12 crystals that contain iron are candidates. Goal: mean nearest-neighbour distance 2.4747 Å within 0.0090 Å. The mean nearest-neighbour distance of each is computed in turn with r2SCAN in the unnamed code.

Known mean atomic mass for all candidates:

| candidate | structure | mean atomic mass (u) |
|---|---|---|
| FeAsSe | P2_1/c | 69.91 |
| MnFe2Co2NiPdPt | R3m | 80.59 |
| Ti2FeSe2S2 | C2/m | 53.38 |
| Fe2SiGe | P2_1 | 53.10 |
| FeCo2 | I4/mmm | 57.90 |
| Mn2FeCo2Ni2Cu | P4mm | 58.06 |
| FeCoSi4 | P4/mmm | 37.85 |
| Fe3As | P6_3/mmc | 60.61 |
| FeCo8Ni3 | P-31m | 58.62 |
| FeF2 | P4_2/mnm | 31.28 |
| Fe6Ge2B | P-62m | 54.57 |
| FeCu3Se4 | P-43m | 70.30 |

Among crystals that contain iron, a higher mean atomic mass mostly goes with a larger mean nearest-neighbour distance, according to earlier results. The search uses this.

The first candidate is Fe3As, with a mean nearest-neighbour distance of 2.5155 Å. A candidate with a lower mean atomic mass should bring the value down. The next one is FeCo2, whose mean atomic mass is 57.90 u, and it gives 2.4503 Å. That is too low. Next comes a crystal with a higher mean atomic mass: FeCo8Ni3, at 58.62 u. It gives 2.4736 Å. FeCo8Ni3 meets the target of 2.4747 Å with 2.4736 Å, after three runs.